Target: a strain normal to the plane of -1.004 % for Ga3AlN4 (P-43m), within 0.200 %. Variable: biaxial strain in the (001) plane. Method: PBEsol in VASP 6.6.1. The calculations can be done at -2, -1, +1 and +2 % and at no other setting.

The first run is at -2 %. It gives 2.114 %. Because a crystal that is stretched in a plane usually gets thinner across it and the current value is too high, the next setting to try is +1 %. This yields -1.106 %. This lies within the tolerance. The search ends.